### Finding the biaxial strain in the (001) plane that gives GaIn7As8 (Pm) a target density

For GaIn7As8 (Pm), the biaxial strain in the (001) plane is varied until the density comes to 5.86 g/cm³ within 0.01 g/cm³. Runs use VASP with LDA. Calculations can be run at -2.25, -1.5, -0.75 and 0 % and at no other settings.

The first run, at 0 %, gives 5.70 g/cm³. With the value too low, the search moves toward −1.5 % because stretching a crystal usually lowers its density. That run gives 5.82 g/cm³. The last two runs give a linear estimate of about −2.00 %, so the next run is at −2.25 %, the nearest available setting. It gives 5.88 g/cm³. The search ends without a match: the results for −2.25 % and −1.5 %, adjacent settings, lie on either side of 5.86 g/cm³, yet both miss the tolerance. −2.25 % comes closest, giving 5.88 g/cm³. Interpolating linearly between them gives about −2.00 %.